For Rb2CaH4 (I4/mmm) I look for the biaxial strain in the (110) plane that brings the volume per atom to 20.617 Å³, give or take 0.050 Å³, using WC in SIESTA. The settings available to me are -3, -2, -1 and 0 %, and no others.

Starting point: −2 %, giving 19.981 Å³. The last result is too low, and stretching a crystal usually gives it more volume. I therefore chose −1 % as the next setting. Result: 20.285 Å³. The linear estimate from the last two runs is about +0.1 %. Nearest setting available: 0 %. Result: 20.593 Å³. That is within the tolerance, so I stop here after three runs.